The task: among 9 crystals that contain silver, find one with an effective electron mass of 0.26 mₑ, within 0.02 mₑ. Each candidate takes a PW91 calculation in GPAW 26.7.0, run one after another. The structures used here come from an earlier relaxation with PBE, a different method. We start from the band gap values of the candidates, which come from earlier calculations:

\begin{tabular}{lrr}
\hline
candidate & structure & band gap (eV) \\
\hline
SrAgAsS3 & Cc & 1.96 \\
LiAg3Br2Cl2 & P4mm & 0.83 \\
RbAgSe & I4/mmm & 1.49 \\
AgHgAsS3 & Cc & 1.20 \\
RbAgS & I4/mmm & 1.72 \\
CuAg3Br4 & P-43m & 0.54 \\
Ag4SeS & Amm2 & 0.70 \\
Cu3AgBr4 & P-43m & 0.40 \\
CuAgBr2 & P3m1 & 0.39 \\
\hline
\end{tabular}

Earlier results show a rule for crystals that contain silver: if the band gap is larger, the effective electron mass is mostly larger too. The choice follows this rule. First comes RbAgS: 0.48 mₑ. To come down, we choose AgHgAsS3, whose band gap is smaller, at 1.20 eV. Its result is 0.56 mₑ. This is a step in the wrong direction: AgHgAsS3 breaks the rule of thumb. More than band gap matters here, and we keep looking. To come down, we choose Cu3AgBr4, whose band gap is smaller, at 0.40 eV. Its result is 0.13 mₑ. Fitting a straight line to the last two points suggests a band gap of about 0.64 eV. The candidate closest to that is Ag4SeS (0.70 eV): 0.28 mₑ. That matches 0.26 mₑ closely enough, and we have found our crystal.